For CaTiMoO6 (P312) I looked for the strain along [0001] under uniaxial stress that gives a uniaxial stress of -0.94 GPa, accepting a deviation of up to 0.20 GPa. The calculations were done with r2SCAN in VASP. For this check, calculations are possible at -2, -1, +1 and +2 % only, and I cannot add intermediate settings.

At -2 % the result is -2.00 GPa.

Status: the value is too low. From physics, more stretching needs more tensile stress. I therefore ran -1 % next, which returned -0.98 GPa. This value is acceptable, and I stopped the search.